### Searching among crystals that contain sulfur for a chosen band gap

To find a crystal among 9 crystals that contain sulfur whose band gap is 3.33 eV, within 0.10 eV, we run HISS+SOC calculations in the unnamed code for one candidate at a time. The geometries used here come from an earlier relaxation with HSE06.

The following table gives the known mean atomic mass for every candidate.

```json
[
  {"candidate": "Cu4Se3C4SN4", "structure": "R3m", "mean atomic mass (u)": 39},
  {"candidate": "YS2", "structure": "C2/m", "mean atomic mass (u)": 51},
  {"candidate": "MgAg2GeSe2S2", "structure": "Fmm2", "mean atomic mass (u)": 67},
  {"candidate": "CdAg2SnTe3S", "structure": "P1", "mean atomic mass (u)": 108},
  {"candidate": "CdAg2SnTe3S", "structure": "Cc", "mean atomic mass (u)": 108},
  {"candidate": "Cu4SeC4S3N4", "structure": "R3m", "mean atomic mass (u)": 33},
  {"candidate": "Cu2SeC2SN2", "structure": "Pm", "mean atomic mass (u)": 36},
  {"candidate": "ZnAg2GeSe2S2", "structure": "Fmm2", "mean atomic mass (u)": 72},
  {"candidate": "CuCSN", "structure": "R3m", "mean atomic mass (u)": 30}
]
```

Since earlier results for crystals that contain sulfur show that a higher mean atomic mass mostly goes with a smaller band gap, this trend serves as a guide in the search.

A first calculation for Cu4Se3C4SN4 yields a band gap of 3.61 eV.

Being above the target, this points to a higher mean atomic mass, so we try YS2 at 51 u. It yields 3.37 eV.

This is the crystal we wanted, and the search ended after two runs.